At which share of S replaced by Se does the formation energy of Mg2GaAgS4 (Pmn2_1) reach -1.042 eV/atom, within 0.010 eV/atom? Calculations with PET-MAD-S 1.6 in UPET 0.3.1 answer this. We can run at 0, 37.5, 50, 87.5 and 100 %. No other settings are possible.

First run: at 0 %, the value is -1.166 eV/atom. The first run sat at the edge of the available settings. Its value came out too low. All remaining candidates lie on one side, and 37.5 % is next. It yields -1.102 eV/atom. Drawing a straight line through the last two results gives about 73 %. The nearest setting we can use is 87.5 %. There the value is -1.019 eV/atom. The target lies between the results at 37.5 % and 87.5 %. The next run is at 50 %, between the two. It gives -1.083 eV/atom. No setting meets the target. The results for the neighbours 50 % and 87.5 % bracket -1.042 eV/atom, but both miss the tolerance. The nearest is 87.5 %, at -1.019 eV/atom. Linear interpolation puts the target near 74 %.

The runs appear below in the order in which they were carried out.

```
share replaced (%)	formation energy (eV/atom)
0	-1.166
37.5	-1.102
87.5	-1.019
50	-1.083
```